Which pressure gives CdTiO3 (R-3) a change in volume per atom of −3.221 %, within 0.200 %? To find out, we calculate the change in volume per atom with r2SCAN in VASP at several settings. Only the settings 2, 4, 6 and 8 GPa are open to calculation, and no values in between can be tried.

The search opens with a run at 2 GPa, which gives −1.144 %.

An extreme setting was used first, and it produced a value above what we want. The search can only go one way from there. The next run, with 6 GPa, gives −3.274 %.

That is close enough to the target of −3.221 %, so we stop.

An exact value of −3.221 % would lie, by interpolation, at about 5.90 GPa.